This section searches for the pressure that brings the lattice parameter a of LaTaCd2N4 (I-4m2) to 4.5149 Å, within 0.0030 Å. All runs use PBEsol in VASP 6.6.1. We can only run the calculations at 0, 3, 6 and 12 GPa.

The first run, at 6 GPa, gives 4.5021 Å. So far the result is too low. We know that pressure usually shortens the lattice parameters. This points to 0 GPa, which yields 4.5298 Å.

We fit a straight line to the last two runs and find the target at roughly 3.2 GPa. Running at 3 GPa, the nearest available setting, gives 4.5155 Å. The search stops here, with three runs in total, because this value matches 4.5149 Å closely enough.